Of 10 crystals of space group I-42m, the aim was to identify one with a minimum direct gap of 3.624 eV, to within 0.200 eV. The minimum direct gap was obtained with HSEsol in VASP 6.6.1, candidate by candidate. The structures used here had previously been relaxed with PBEsol. Each candidate's mean atomic mass was available in advance and is shown in the table below.

```
candidate   mean atomic mass (u)
HfSn3O8                     55.2
CaLi2GeO4                   23.8
In4AsP3                     78.4
Zr2HfTiO8                   44.7
SrCaTi2O6                   31.9
Cu2ZnSnSe4                  78.4
In4BiP3                     95.1
ZrHf2TiO8                   52.0
HfTiSn2O8                   49.3
In4SbP3                     84.2
```

Among crystals of space group I-42m, earlier results had shown that a higher mean atomic mass was mostly accompanied by a smaller minimum direct gap. I used this to choose the next candidate.

For the first candidate, ZrHf2TiO8, the calculation gave a minimum direct gap of 5.172 eV.

As the result lay above the target, In4AsP3 was taken next for its higher mean atomic mass of 78.4 u, and it gave 1.073 eV.

From the last two results, a straight line suggested a mean atomic mass of about 62.0 u. Among those left, HfSn3O8 was nearest at 55.2 u, and its result was 3.505 eV.

This crystal met the target within the tolerance, which concluded the search after three runs.